Which share of Ca replaced by Sr gives Ca (fcc) a density of 2.538 g/cm³, within 0.060 g/cm³? We address this with PBEsol calculations in Quantum ESPRESSO 7.5. Calculations are available only at 0, 25, 50, 75 and 100 %.

We begin with 50 %, which gives 2.303 g/cm³.
The first value is too low. To learn which way to move, we run at 0 %. This gives 1.640 g/cm³.
Fitting a straight line to the last two points gives roughly 68 %. The nearest setting we can use is 75 %. It returns 2.571 g/cm³.
The target, 2.538 g/cm³, is thus met within the tolerance. In total the search took three runs.

The full sequence of runs is summarized below.

| share replaced (%) | density (g/cm³) |
|---|---|
| 50 | 2.303 |
| 0 | 1.640 |
| 75 | 2.571 |